The mean nearest-neighbour distance of crystals that contain lead: looking for a match

Among 12 crystals that contain lead, we are looking for one whose mean nearest-neighbour distance is 2.433 Å, to within 0.030 Å. Each candidate is calculated in turn with r2SCAN in VASP. Here is the mean atomic mass of each candidate, known before the search begins.

```
candidate      structure  mean atomic mass (u)
HfSnPb2O6         P4/mmm                  80.8
HgPbTeSe            Pmm2                 153.6
HfTi2Pb3O9        P4/mmm                  69.3
ZrNbPb2O6            R3m                  69.5
Zn2SnPbSb2As2         C2                 106.3
GeSn3Pb4           P-43m                 157.2
SnPb3Te4            C2/m                 156.3
PbF2                Pnma                  81.7
Pb2P2O7            Fd-3m                  53.5
Zn3PbTe2Se2           Pm                 102.1
SiPb2Se4          P2_1/c                 108.3
InPbS2            P4/mmm                  96.5
```

Earlier results show that, for crystals that contain lead, the mean nearest-neighbour distance is mostly larger where the mean atomic mass is higher. This is the rule we use to pick candidates. The first candidate is HfTi2Pb3O9, and its mean nearest-neighbour distance comes out at 2.130 Å. The result is below the target. We therefore move to a higher mean atomic mass and try Zn3PbTe2Se2 (102.1 u), which gives 2.582 Å. Joining the last two results with a straight line points to a mean atomic mass of about 91.3 u. Among the remaining crystals, InPbS2 is closest with 96.5 u. It yields 2.910 Å. Here the rule of thumb did not hold, since InPbS2 moved the result away from the target. The mean atomic mass is only part of the picture, and the search continues. We are too high, which points to a crystal with a lower mean atomic mass. With 69.5 u, ZrNbPb2O6 fits, and it gives 2.136 Å. A linear estimate from the last two results suggests a mean atomic mass of roughly 79.9 u. HfSnPb2O6, with 80.8 u, is the nearest candidate left, and its result is 2.211 Å. We are too low, which points to a crystal with a higher mean atomic mass. With 81.7 u, PbF2 fits, and it gives 2.440 Å. This is the crystal that meets the target, found after six runs.